Which biaxial strain in the (100) plane gives TaNbO5 (P2/m) the density I wanted

I searched for the biaxial strain in the (100) plane at which the density of TaNbO5 (P2/m) comes to 6.754 g/cm³, with a tolerance of 0.009 g/cm³, running PBEsol in VASP 6.6.1. The only settings I can do runs at are -1, -0.5, 0, +0.5 and +1 %.

At -1 % the first calculation gives 6.931 g/cm³. The current value is too high. I went to 0 % because stretching a crystal usually lowers its density, and that run returned 6.842 g/cm³. A straight line through the last two runs reaches the target at about +0.99 %. The nearest setting I can use is +1 %, which gives 6.754 g/cm³. That falls inside the tolerance, and the search took three runs in total.

The table below lists all of these runs in the order I ran them.

```
strain (%)  density (g/cm³)
-1                    6.931
0                     6.842
1                     6.754
```